A series of PET-OMat-S calculations in UPET was undertaken to establish the share of Fe replaced by Al at which the lattice parameter a of FeNi (P4mm) lies within 0.004 Å of 2.523 Å. Runs are possible at 0, 6.25, 12.5 and 25 % and at no other settings.

The initial run was made at 0 % and produced 2.489 Å. The starting setting was the most extreme one available. Its value fell short of the target. Settings on the far side do not exist, so the search moved the other way. With 12.5 %, the value is 2.520 Å. The tolerance is met, and the search is accordingly closed.